Search over pressure for the lattice parameter c of RbLiMgF4 (P4/mmm)

The pressure at which RbLiMgF4 (P4/mmm) has a lattice parameter c of 6.3340 Å (tolerance 0.0300 Å) is determined from a series of PBEsol calculations with VASP 6.6.1. Calculations are available only at 0, 2, 4 and 8 GPa.

An initial calculation at 0 GPa gives 6.8581 Å. It is known that pressure usually shortens the lattice parameters. As the value so far is too high, the search continued with 2 GPa. The result was 6.6810 Å. A straight line through the last two results puts the target near 5.9 GPa. At 4 GPa, the nearest setting available, the value is 6.5405 Å. A straight line through the last two runs reaches the target at about 6.9 GPa. The nearest available setting is 8 GPa, which gives 6.3383 Å. This is within the tolerance of the target, and the search ends.